The question here is at which strain along [010] under uniaxial stress the mean nearest-neighbour distance of SiGe6Pb (Amm2) reaches 2.5146 Å, within 0.0007 Å. I answered it with PBE calculations in VASP 6.6.1. Only a fixed set of settings could be run, namely -1.6, -0.8, 0, +0.8 and +1.6 %.

The first run, at 0 %, gave 2.5227 Å. The last result was too high, and because stretching a crystal usually moves its atoms apart, the following run used -1.6 %. It returned 2.5142 Å. This is within the tolerance, so the search ended there after two runs. Interpolating between the runs, exactly 2.5146 Å would be reached at about -1.525 %.